Crystals of space group I4/m that contain oxygen screened by maximum zone-centre phonon frequency without LO shift

Among 10 crystals of space group I4/m that contain oxygen, one is sought whose maximum zone-centre phonon frequency without LO shift lies within 5.0 cm⁻¹ of 717.9 cm⁻¹. Each candidate is calculated in turn with PBEsol in VASP 6.6.1.

The candidates and their volume per atom, as obtained in earlier calculations, are set out below.

```
candidate,volume per atom (Å³)
Na4IrO4,13.12
Sr2HfSnO6,13.35
Ba2CaMoO6,14.48
Ba2SnPbO6,14.84
Ca2TiSnO6,11.82
Sr2TiSnO6,12.52
Sr2ZrSnO6,13.51
Sr2TaAlO6,11.76
Ba2CaTeO6,14.69
Sr2TaGaO6,12.22
```

Earlier results for crystals of space group I4/m that contain oxygen show that those with a larger volume per atom mostly have a lower maximum zone-centre phonon frequency without LO shift. This guides the choice of candidates.

The calculation of Ca2TiSnO6, as first candidate, yields 797.1 cm⁻¹.

Too high. Moving to a larger volume per atom, the search takes Sr2HfSnO6, whose volume per atom is 13.35 Å³, and obtains 793.6 cm⁻¹.

This is too high, so a crystal with a larger volume per atom is taken next: Ba2SnPbO6, with 14.84 Å³. It gives 663.9 cm⁻¹.

On a linear estimate the target corresponds to a volume per atom of about 14.22 Å³. Among those left, Ba2CaMoO6 lies closest with 14.48 Å³. Its result is 784.8 cm⁻¹.

Linear estimate from the last two results: a volume per atom of about 14.68 Å³. The closest candidate left is Ba2CaTeO6, at 14.69 Å³, which gives 731.4 cm⁻¹.

No crystal was found to meet the target of 717.9 cm⁻¹. According to the rule governing the search and the values obtained so far, the required volume per atom lies between 14.69 Å³ and 14.84 Å³, and none of the untried candidates lies within that span. Closest recorded value: 731.4 cm⁻¹, for Ba2CaTeO6.